# Adjusting pressure to reach a target mean nearest-neighbour distance for Ca3SbN (Pm-3m)

At which pressure does the mean nearest-neighbour distance of Ca3SbN (Pm-3m) reach 2.545 Å, within 0.003 Å? I answer this with PBEsol calculations in Quantum ESPRESSO. The workflow only runs at a fixed set of settings, so I can choose among 0, 1.5, 3 and 4.5 GPa and no other values.

I start at 0 GPa, which gives 2.600 Å. So far the result has been too high. Pressure usually brings the atoms closer together, which is why I chose 3 GPa for the next run. The result was 2.562 Å.

From the last two runs, a linear estimate gives roughly 4.3 GPa. I use 4.5 GPa, as close as the settings allow, and get 2.545 Å. The search is complete after three runs, as the result falls within the tolerance.